For Zn2Cd2SeS3 (P3m1), the strain along [1-100] under uniaxial stress is sought at which its minimum direct gap comes to 0.60 eV, within 0.01 eV, by means of PBEsol calculations performed with VASP. Calculations are available only at 0, +1.2, +2.4 and +3.6 %, so the answer can be given only in terms of these settings.

Starting at +3.6 %, the first run returns 0.56 eV. With the first run at one end of the range producing a value that was too low, only settings lying on one side were left to examine. Of these, +2.4 % came next, and the result was 0.60 eV. This falls within the tolerance around the target of 0.60 eV, so the search closes after two runs.